For ScInN2 (P4/mmm), the goal is a density of 6.66 g/cm³ within 0.01 g/cm³, and r2SCAN calculations in VASP are used to find the biaxial strain in the (001) plane that achieves it. Only the settings -3, -2, -1 and 0 % were available for the calculations, and any answer must be drawn from them.

A first calculation at 0 % gives 6.43 g/cm³. The value so far was too low. Because stretching a crystal usually lowers its density, the next run used −2 %, which gave 6.58 g/cm³. A straight line through the last two runs reaches the target at about −3.1 %. The nearest available setting is −3 %, which gives 6.66 g/cm³. The result falls within the tolerance, which ends the search after three runs.

All of these runs are collected in the following table in the order in which they were carried out.

```
strain (%)  density (g/cm³)
0                      6.43
−2                     6.58
−3                     6.66
```